For W3Mo2 (C2/m), the strain normal to the plane is to reach 0.58 %, within 0.10 %. The biaxial strain in the (001) plane needed for this is found with EAM calculations in LAMMPS 22 Jul 2025. Values can be obtained at -1.6, -0.8, +0.8 and +1.6 %, but not in between.

The first run, at +1.6 %, gives −1.23 %. The result so far is too low. Since a crystal that is stretched in a plane usually gets thinner across it, the next setting is −0.8 %. It gives 0.64 %. This is within the tolerance. The search ends here.